Calculations (LDA, CP2K 2026.2) are used to find at which pressure the density of GeAs2Te2S2 (Cm) equals 5.7 g/cm³, to within 0.1 g/cm³. Runs are possible only at the following settings: 0, 2, 4 and 6 GPa.

Run 1, at 0 GPa: 5.2 g/cm³.

Because pressure raises the density, and the value obtained so far is too low, the search was moved to 4 GPa. This run gave 5.7 g/cm³.

The result lies within the tolerance of the target, so the search was ended after two runs.